Target: a mean nearest-neighbour distance of 2.4813 Å for In2BSb3 (Imm2), within 0.0007 Å. The setting to vary is the strain along [001] under uniaxial stress. All runs use PET-MAD-S 1.6 in UPET. Only -2.4, -1.2, 0, +1.2 and +2.4 % can be used. Other settings are not available for runs.

At -2.4 %, the first calculation gives 2.4671 Å. So far the result is too low. Since stretching a crystal usually moves its atoms apart, the search moves to 0 %. That run gives 2.4735 Å. The last two runs define a straight line. It meets the target near +2.9 %. The run is made at +2.4 %, the nearest setting, and gives 2.4813 Å. This lies within the tolerance. The search took three runs.